For Co3PtSi3Ge (Pm), the question is which biaxial strain in the (001) plane gives a volume per atom of 12.79 Å³ within 0.02 Å³. Each run is a MACE-MPA-0 calculation in MACE 0.3.16. Calculations are available only at -1.2, 0, +1.2 and +2.4 %.

A first calculation at 0 % yields 12.95 Å³. The last result is too high. As stretching a crystal usually gives it more volume, the next candidate is -1.2 %, whose run gives 12.80 Å³. This value is close enough to 12.79 Å³, so no further runs are needed. Total: two runs.